Which of 12 crystals of four elements has a formation energy of −1.5365 eV/atom, within 0.0800 eV/atom? The formation energy is calculated with PBE in Quantum ESPRESSO for one candidate at a time. Candidates and their known mean atomic mass:

| candidate | structure | mean atomic mass (u) |
|---|---|---|
| ZrHfTi3N5 | Imm2 | 48 |
| In2SiGeO7 | Imma | 40 |
| ZrTa2CN2 | Cm | 82 |
| ZrHfNb2O8 | P-4m2 | 49 |
| Ti2SnPbO6 | R32 | 52 |
| La2MnNiO6 | Fm-3m | 49 |
| Ca2VCoO6 | P4/mmm | 29 |
| Pd2Ir2SiGe | P3m1 | 116 |
| HfTi2TaN4 | P2/m | 64 |
| Al3In3Co2Au2 | Pm | 94 |
| Y2ScInN4 | R-3m | 49 |
| SrMgTa2N4 | I-4m2 | 66 |

Earlier results for crystals of four elements show that those with a higher mean atomic mass mostly have a higher formation energy. This guides the choice of candidates. The search begins with ZrHfNb2O8, which gives −2.8557 eV/atom. The value is too low. ZrTa2CN2, with a higher mean atomic mass of 82 u, comes next and gives −0.9355 eV/atom. By a linear estimate from the last two results, the target lies at about 72 u in mean atomic mass. Next is SrMgTa2N4 (66 u): −0.7348 eV/atom. The value for SrMgTa2N4 departs from the target, against expectation from mean atomic mass. Other factors matter. The search continues. A candidate with a lower mean atomic mass should bring the value down. The next one is Ti2SnPbO6, whose mean atomic mass is 52 u, and it gives −2.2391 eV/atom. Linear estimate: target at mean atomic mass ≈ 59 u. The closest remaining candidate, HfTi2TaN4 at 64 u, gives −1.5219 eV/atom. This crystal is the one sought. Search complete.